Which of 14 gold-doped crystals has a change in volume per atom of 2.839 %, within 0.100 %? We calculated the change in volume per atom one candidate at a time with MACE-MPA-0 in MACE 0.3.16.

The table below lists the distance to the site's neighbours of each candidate, as known from earlier calculations.

<table>
<tr><th>candidate</th><th>crystal structure</th><th>defect</th><th>mean distance to neighbours (Å)</th></tr>
<tr><td>Hf3N4</td><td>I-43d</td><td>Au-doped, cell of 28 atoms</td><td>2.437</td></tr>
<tr><td>Ba2ZnTeO6</td><td>Fm-3m</td><td>Au-doped, cell of 40 atoms</td><td>2.236</td></tr>
<tr><td>FeNi3</td><td>I4/mmm</td><td>Au-doped, cell of 32 atoms</td><td>2.596</td></tr>
<tr><td>NiO</td><td>R-3m</td><td>Au-doped, −3% biaxial strain in the (0001) plane, cell of 28 atoms</td><td>2.251</td></tr>
<tr><td>LuScPt2Bi2</td><td>R3m</td><td>Au-doped, cell of 24 atoms</td><td>2.923</td></tr>
<tr><td>LiPd2Sn</td><td>Heusler</td><td>Au-doped, cell of 32 atoms</td><td>2.778</td></tr>
<tr><td>MgScGaO4</td><td>R3m</td><td>Au-doped, cell of 28 atoms</td><td>2.256</td></tr>
<tr><td>Mg3InAg4</td><td>R-3m</td><td>Au-doped, cell of 32 atoms</td><td>3.080</td></tr>
<tr><td>Zn2Al3InO8</td><td>Cm</td><td>Au-doped, cell of 28 atoms</td><td>2.248</td></tr>
<tr><td>Ag3Pt</td><td>Cu3Au type</td><td>Au-doped, cell of 32 atoms</td><td>2.922</td></tr>
<tr><td>Al8CdCu3</td><td>Cmmm</td><td>Au-doped, cell of 24 atoms</td><td>2.629</td></tr>
<tr><td>ZnCdGe2P4</td><td>I-4</td><td>Au-doped, cell of 32 atoms</td><td>2.452</td></tr>
<tr><td>SrAl2GaSi</td><td>P-3m1</td><td>Au-doped, cell of 40 atoms</td><td>2.574</td></tr>
<tr><td>Mg3ZnO4</td><td>C2/m</td><td>Au-doped, cell of 32 atoms</td><td>2.354</td></tr>
</table>

The choice is guided by earlier results for gold-doped crystals, in which a larger distance to the site's neighbours mostly came with a smaller change in volume per atom. The first candidate is Au-doped Mg3InAg4, whose change in volume per atom comes out as -0.137 %. Too low, so a smaller distance to the site's neighbours was needed next. Au-doped Hf3N4, with a distance to the site's neighbours of 2.437 Å, yields 2.512 %. Joining the last two results by a straight line suggests a distance to the site's neighbours of roughly 2.358 Å. The closest remaining candidate is Au-doped Mg3ZnO4, at 2.354 Å, which yields 2.790 %. The target, 2.839 %, is thus matched within the tolerance, and the search ends with this crystal after three runs.